Which biaxial strain in the (0001) plane gives the target volume per atom in AlGaPN (P3m1)

Aim: find the biaxial strain in the (0001) plane at which AlGaPN (P3m1) has a volume per atom of 15.228 Å³, within 0.040 Å³. Method: PBEsol, run in VASP. The choice is restricted to -2, -1, 0, +1 and +2 %.

At 0 %, the first calculation gives 15.029 Å³. The value so far is too low. Since stretching a crystal usually gives it more volume, the next setting is +1 %, on the side this points to. It gives 15.247 Å³. Target met. +1 % gives 15.247 Å³, after two runs in all.